To find a substitution energy of 3.97 eV within 0.10 eV among 12 point defects in crystals that contain indium, candidates are calculated one at a time with PBEsol in VASP 6.6.1. From earlier calculations, the candidates have the following changes in volume per atom.

| candidate | crystal structure | defect | change in volume (%) |
|---|---|---|---|
| AlGa2In2P5 | R3m | Pb-doped, cell of 30 atoms | 1.526 |
| Al2GaInSbAs3 | Pm | Si-doped, cell of 32 atoms | -2.101 |
| AlInAsP | P3m1 | Zn-doped, cell of 36 atoms | -0.436 |
| Al2GaInO6 | Cm | Cd-doped, cell of 30 atoms | 4.702 |
| GaIn2Sb3 | P3m1 | Sn-doped, cell of 24 atoms | 1.178 |
| ScIn3O6 | R3 | Ca-doped, cell of 40 atoms | 1.551 |
| Al2GaIn2N5 | R3m | Mg-doped, cell of 30 atoms | -1.652 |
| YGa4InN6 | P3m1 | As-doped, cell of 36 atoms | 3.818 |
| NaInSe2 | R-3m | Hg-doped, cell of 28 atoms | 0.125 |
| Al2GaIn3N6 | P3m1 | Zn-doped, cell of 36 atoms | -2.088 |
| AlInSbAs | R3m | Zn-doped, cell of 28 atoms | -0.521 |
| YSc2InN4 | Pmmm | Ge-doped, cell of 32 atoms | -1.957 |

Earlier results for point defects in crystals that contain indium show that those with a larger change in volume per atom mostly have a higher substitution energy, which guides the choice. For the first candidate, Ge-doped YSc2InN4, the substitution energy is 0.64 eV. Since the result is too low, we turn to a larger change in volume per atom and take Ca-doped ScIn3O6 (1.551 %). It gives 4.03 eV. This is the crystal sought, and the search ends.